### The biaxial strain in the (0001) plane that brings HfSe2 (CdI2 type) to a chosen mean nearest-neighbour distance

At what biaxial strain in the (0001) plane does the mean nearest-neighbour distance of HfSe2 (CdI2 type) reach 2.6630 Å, within 0.0009 Å? Calculations with PET-OMat-S+D3(BJ) in UPET 0.3.1 answer the question. Runs were possible at a fixed set of values, namely -0.75, 0, +0.75 and +1.5 %.

A first run at +1.5 % returns 2.6799 Å. The value stands too high at this point. Because stretching a crystal usually moves its atoms apart, the right move is clear. The search goes to 0 %. There it finds 2.6683 Å. The last two runs define a straight line. It hits the target at roughly -0.69 %. At -0.75 %, the nearest setting, the value is 2.6626 Å. That is within the tolerance, so the search ends here.

For reference, the following table collects each run from the text in its original order.

| strain (%) | mean nearest-neighbour distance (Å) |
|---|---|
| 1.5 | 2.6799 |
| 0 | 2.6683 |
| -0.75 | 2.6626 |